Which of 11 crystals of space group R3c has a minimum direct gap of 1.04 eV, within 0.10 eV? Candidates are calculated one at a time with PBEsol in FLEUR. Geometries were relaxed with PBE in a preceding step. Known mean atomic mass for all candidates:

| candidate | mean atomic mass (u) |
|---|---|
| ScBiO3 | 60.39 |
| LiNbS3 | 39.21 |
| MgSiO3 | 20.08 |
| MgPbO3 | 55.90 |
| AlGaO3 | 28.94 |
| TaAgS3 | 77.00 |
| ScGaO3 | 32.54 |
| LiTaO3 | 47.18 |
| LiTaS3 | 56.81 |
| AlInO3 | 37.96 |
| ScInO3 | 41.55 |

Within crystals of space group R3c, candidates with a higher mean atomic mass have mostly shown a smaller minimum direct gap in earlier results, which directs the selection.

The first candidate is ScGaO3, with a minimum direct gap of 3.58 eV. The result lies above the target, so the search moves to a higher mean atomic mass. ScBiO3, at 60.39 u, gives 3.16 eV. Too high. A candidate with a higher mean atomic mass is next, TaAgS3 (77.00 u), which gives 1.01 eV. This crystal is the one sought, and the search ends.